# Finding a target substitution energy among point defects in crystals that contain tantalum

Which of 12 point defects in crystals that contain tantalum has a substitution energy of 2.404 eV, within 0.200 eV? The substitution energy is calculated for one candidate at a time, with LDA in VASP. Earlier calculations give the change in volume per atom for each candidate, as shown below.

| candidate | crystal structure | defect | change in volume (%) |
|---|---|---|---|
| HfTaC2 | P4/mmm | B-doped, cell of 32 atoms | 0.58 |
| Ta2Nb2AsP3 | C2 | Ti-doped, cell of 32 atoms | -0.22 |
| HfTa2C3 | Immm | Si-doped, −1.5% biaxial strain in the (001) plane, cell of 30 atoms | 1.73 |
| Rb3TaO8 | I-42m | N-doped, cell of 24 atoms | 0.96 |
| TaVC2 | R-3m | Nb-doped, cell of 28 atoms | -0.01 |
| K2TaNbO6 | P4/mmm | Zr-doped, cell of 40 atoms | 1.72 |
| TaNb3CN3 | P4mm | Ti-doped, cell of 32 atoms | -0.67 |
| TaNb2C3 | Immm | Bi-doped, +2% biaxial strain in the (001) plane, cell of 30 atoms | 1.37 |
| TiTaCo6 | P4/mmm | Hf-doped, cell of 32 atoms | 0.52 |
| TiTaNbC3 | P3m1 | Sn-doped, cell of 24 atoms | 1.51 |
| LiTaO3 | R3c | As-doped, cell of 40 atoms | 2.41 |
| TaNbVN3 | P3m1 | C-doped, cell of 24 atoms | 0.41 |

For point defects in crystals that contain tantalum, earlier results indicate that a larger change in volume per atom mostly goes with a higher substitution energy, and the choice of candidates is guided by this. We begin with Bi-doped TaNb2C3, which gives 7.067 eV. Since the value lies above the target, Ti-doped Ta2Nb2AsP3 follows, with its smaller change in volume per atom of -0.22 %. It yields -0.270 eV. According to a straight line through the last two points, the target lies at a change in volume per atom of about 0.36 %. The remaining candidate closest to this is C-doped TaNbVN3 (0.41 %), giving 2.389 eV. This agrees with the target of 2.404 eV within the tolerance, which identifies the crystal sought after three runs.